### Finding the strain along [11-20] under uniaxial stress that gives SrBi2O6 (P-31m) a chosen minimum direct gap

The goal here is to find the strain along [11-20] under uniaxial stress at which SrBi2O6 (P-31m) has a minimum direct gap of 1.42 eV, within 0.01 eV. We answer this with PBEsol, using VASP. You may choose only among 0, +1, +2 and +3 %, since no other settings can be run.

As a starting point, we take +3 %. The result is 1.39 eV. The first run used a setting at one end of the range, and its value came out too low. Only settings on one side remain, so the next run uses +1 %. It gives 1.50 eV. From the last two runs, a linear estimate gives about +2.5 %. The run at +2 %, the nearest setting available, yields 1.44 eV. Neither +2 % nor +3 % gives a result within the tolerance, although 1.42 eV lies between their results and no setting exists between them. Of the two, +2 % is closer, with 1.44 eV. If we draw a straight line between the two results, it meets the target at about +2.4 %.